The lattice parameter c of CaHfN2 (R-3m) as the share of Hf replaced by Zr is varied

The task is to find the share of Hf replaced by Zr at which CaHfN2 (R-3m) has a lattice parameter c of 16.749 Å, to within 0.001 Å, using calculations with HSE06 in the unnamed code. The set of possible settings is fixed: runs can be made at 0, 33.3, 66.7 and 100 %, but not at any other value.

The first calculation, at 66.7 %, yields 16.763 Å.

Because the result is too high and a single run says nothing about the direction, we add a run at 0 %. The result is 16.749 Å. Since the value now falls within the tolerance, no further runs are needed, and the search finishes after two runs.